Here we search for the share of Rh replaced by Al that gives CuRhO2 (R-3m) a volume per atom of 11.20 Å³, within 0.10 Å³, using PBEsol in VASP. Keep in mind that runs can be done at 0, 33.3, 66.7 and 100 % and nowhere in between.

The search begins at 33.3 %, which gives 10.99 Å³. We are too low, and a single run says nothing about the direction. So we also run at 66.7 %, which gives 10.40 Å³.

The result moved away from the target. The next run is on the other side, at 0 %, and gives 11.53 Å³. Here the search ends without a match. The results for 0 % and 33.3 % bracket 11.20 Å³, but neither is close enough. The best available is 33.3 %, giving 10.99 Å³. Straight-line interpolation puts the target at about 20 %.